Finding the biaxial strain in the (0001) plane that gives Cu3Au3Sn5Bi (P3m1) the wanted volume per atom

Here the target is a volume per atom of 21.19 Å³ for Cu3Au3Sn5Bi (P3m1), within 0.03 Å³, and the quantity we vary is the biaxial strain in the (0001) plane. Calculations are done with PET-OMAD-S in UPET 0.3.1. Keep in mind that calculations are available only at 0, +0.8, +1.6 and +2.4 %, so the answer has to be one of these settings.

At 0 %, the first calculation yields 20.78 Å³. So far the result is too low. Recall that stretching a crystal usually gives it more volume. Following that, we try +0.8 % next and obtain 20.98 Å³. A linear estimate from the last two points puts the target near +1.64 %. We take the closest setting, +1.6 %, and obtain 21.19 Å³. The target is met within the tolerance, and the search is complete.